The task: find, among 11 crystals of three elements, a crystal whose maximum zone-centre phonon frequency without LO shift equals 730.2 cm⁻¹ to within 30.0 cm⁻¹. PBEsol calculations in VASP 6.6.1 handle one candidate at a time.

Earlier calculations supply the mean nearest-neighbour distance for all candidates. We list them in the table below.

```
candidate	structure	mean nearest-neighbour distance (Å)
HfTiSi4	P2/c	2.5550
AlIn4N5	I4/mmm	2.1845
MgMoO4	I4_1/amd	1.8130
SrCa2P2	P-3m1	2.8967
SnPb2S3	I4/mmm	2.8899
Ta2PbO6	P-31m	2.0532
Al2GaAs3	Cc	2.4558
ZnCd3Se4	Pm	2.5409
CaMgC4	Cmmm	1.6085
In2PBr	Pmn2_1	2.6280
HfWSi	Pnma	2.5696
```

Earlier results for crystals of three elements show that those with a larger mean nearest-neighbour distance mostly have a lower maximum zone-centre phonon frequency without LO shift. We use this to guide the choice.

The search begins with ZnCd3Se4 and obtains 207.4 cm⁻¹.

The value lies below the target, so the next candidate has a smaller mean nearest-neighbour distance: Ta2PbO6 at 2.0532 Å, giving 750.8 cm⁻¹.

This meets the target 730.2 cm⁻¹, so this crystal is the one we look for. The search ends after two runs.